Which biaxial strain in the (0001) plane gives CdTe (wurtzite) the right minimum direct gap

Here we're looking for the biaxial strain in the (0001) plane that gives CdTe (wurtzite) a minimum direct gap of 0.49 eV, within 0.01 eV. The calculations are done with revPBE in GPAW. The runs are limited to 0, +1, +2 and +3 %, with nothing in between.

The first run, at 0 %, gives 0.65 eV. Here the first run already used the outermost setting and landed too high. With only one side left to try, we take +1 %, and the result is 0.63 eV. That moved us toward the target but not all the way, so we push on to +2 %. It gives 0.55 eV. The linear estimate from the last two runs puts the target at about +2.8 %. At +3 %, the nearest option, we get 0.49 eV. That lands inside the tolerance around the target of 0.49 eV, so we stop.

Here is the whole sequence of runs, first to last.

| strain (%) | minimum direct gap (eV) |
|---|---|
| 0 | 0.65 |
| 1 | 0.63 |
| 2 | 0.55 |
| 3 | 0.49 |